# Targeting a prescribed density of states near the Fermi level of WMoP2Br2 (P-6m2) via the pressure

The target is a density of states near the Fermi level of 0.83 states/eV per atom ± 0.01 states/eV per atom for WMoP2Br2 (P-6m2). The pressure is varied and each setting is evaluated with r2SCAN+rVV10 in VASP 6.6.1. Geometries were taken from a preceding PBE+D3(BJ) relaxation. Calculations are available only at the following settings: 0, 1, 2 and 4 GPa.

The search starts at 1 GPa, giving 0.89 states/eV per atom. Too high. To determine the trend, a second run is made at 0 GPa, yielding 0.93 states/eV per atom. From a straight line through the last two runs, the target lies at about 2.5 GPa. The run at 2 GPa, the closest available setting, gives 0.87 states/eV per atom. A straight line through the last two runs reaches the target at about 3.3 GPa. The nearest available setting, 4 GPa, gives 0.82 states/eV per atom. The target of 0.83 states/eV per atom is thus reached within tolerance after four runs.